**Searching crystals of space group P6/mmm for a chosen density**

Which of 10 crystals of space group P6/mmm has a density of 1.93 g/cm³, within 0.40 g/cm³? We answer this by calculating the density with PBE in the unnamed code, one candidate after the other.

Each candidate's mean atomic mass is known in advance. The values are:

```json
[
  {"candidate": "Zn5O", "mean atomic mass (u)": 57.15},
  {"candidate": "Si6C", "mean atomic mass (u)": 25.79},
  {"candidate": "Te3O2", "mean atomic mass (u)": 82.96},
  {"candidate": "Zr5N", "mean atomic mass (u)": 78.35},
  {"candidate": "B2Br", "mean atomic mass (u)": 33.84},
  {"candidate": "Tl2Sn2H5", "mean atomic mass (u)": 72.36},
  {"candidate": "OsC3", "mean atomic mass (u)": 56.57},
  {"candidate": "Si4PI", "mean atomic mass (u)": 45.04},
  {"candidate": "Si5Se", "mean atomic mass (u)": 36.57},
  {"candidate": "W2SnN3", "mean atomic mass (u)": 88.07}
]
```

For crystals of space group P6/mmm, earlier results suggest that the density is mostly higher when the mean atomic mass is higher. The choice of candidates follows this trend.

1. First up is Te3O2, with a result of 5.80 g/cm³.
2. The result is above the target. We move to a crystal with a lower mean atomic mass, Zn5O at 57.15 u, and obtain 4.26 g/cm³.
3. That is too high, so the next candidate has a lower mean atomic mass: Si4PI, with 45.04 u. It gives 1.84 g/cm³.

That settles it after three runs: this crystal is the one we were looking for.